The task is to find the biaxial strain in the (001) plane at which ZrHfNbN3 (I4mm) has a mean nearest-neighbour distance of 2.2111 Å, within 0.0004 Å. I use PBE calculations in VASP 6.6.1 for it. The available runs cover -0.8, 0, +0.8 and +1.6 %, with nothing in between.

I start at 0 % and get 2.2150 Å. So far the value comes out too high. I choose -0.8 % next because stretching a crystal usually moves its atoms apart, and it gives 2.2110 Å. This lies within the tolerance, so I stop the search.